Target: a mean nearest-neighbour distance of 2.8464 Å for RbCd4As3 (R-3m), with a tolerance of 0.0008 Å. We vary the biaxial strain in the (0001) plane and calculate each case with PET-OMat-S in UPET. Any run has to use one of -1, 0, +1 and +2 %. Settings in between are not available.

At 0 % the result is 2.8345 Å. So far the result is too low. The physics helps here: stretching a crystal usually moves its atoms apart. Following that, we run +2 % and obtain 2.8460 Å. This is close enough to 2.8464 Å, within the tolerance. The search ends after two runs.